Calculations with LDA in PySCF are used to find the biaxial strain in the (0001) plane at which the band gap of Hf2CN4 (P-3m1) equals 2.381 eV to within 0.006 eV. The crystal structures were relaxed with HSE06 beforehand. The available settings are limited to 0, +1, +2 and +3 %, and no runs are possible in between.

At 0 %, the first calculation yields 2.496 eV.
Setting +2 % was chosen next. The first run, at the end of the available range, had given a value above the target, which leaves only settings on one side. The run with +2 % gives 2.422 eV.
Fitting a straight line to the last two results puts the target near +3.1 %. A run at +3 %, the nearest available setting, yields 2.384 eV.
That meets the target of 2.381 eV within the set tolerance, so no further runs are needed.